Among 12 crystals of space group Cm, which one comes to a band gap of 1.49 eV, within 0.09 eV? To find out, rSCAN calculations are run in VASP 6.6.1, one crystal at a time. Before these calculations, the structures had been relaxed with PBEsol. The table below gives the known mean atomic mass of each candidate.

| candidate | mean atomic mass (u) |
|---|---|
| Ga2InN3 | 49.38 |
| ScGa2BN4 | 31.41 |
| AlGa2P2N | 40.40 |
| Al3Ga3InN7 | 35.93 |
| Al3Ga3InSb7 | 89.80 |
| Ga5InSb3As3 | 87.79 |
| Al3Ga3InAs7 | 66.38 |
| TiNb2VSe8 | 76.37 |
| Na3LiS6 | 26.83 |
| In3Cu5O4 | 60.52 |
| Al3Ga3InP7 | 44.41 |
| AlGa3In2As3P3 | 65.29 |

In previous results for crystals of space group Cm, the band gap is mostly smaller when the mean atomic mass is higher. That trend guides which candidate to try.

The first candidate is Al3Ga3InSb7, with a band gap of 0.88 eV. That is below the target, so the next candidate has a lower mean atomic mass: TiNb2VSe8, at 76.37 u. It gives 0.00 eV. The result for TiNb2VSe8 moved away from the target, against the rule of thumb. So mean atomic mass alone does not settle it, and the search goes on. Since the value lies below the target, we take AlGa2P2N, whose mean atomic mass is lower at 40.40 u. Its result is 0.73 eV. Below the target. Next is Na3LiS6, with a mean atomic mass of 26.83 u, which is lower. The calculation gives 1.47 eV. Since this lies within the tolerance, the search ends with this crystal.